We look for the biaxial strain in the (0001) plane that brings the volume per atom of AlGaSbP (P3m1) to 25.188 Å³ (tolerance 0.060 Å³), using PBEsol in Quantum ESPRESSO 7.5. Runs are possible only at 0, +1, +2 and +3 %.

We start at 0 % and get 24.407 Å³. The current result is too low. It is known that stretching a crystal usually gives it more volume. This points to +2 %, which gives 25.172 Å³. The result is close enough to the target of 25.188 Å³. The search stops here.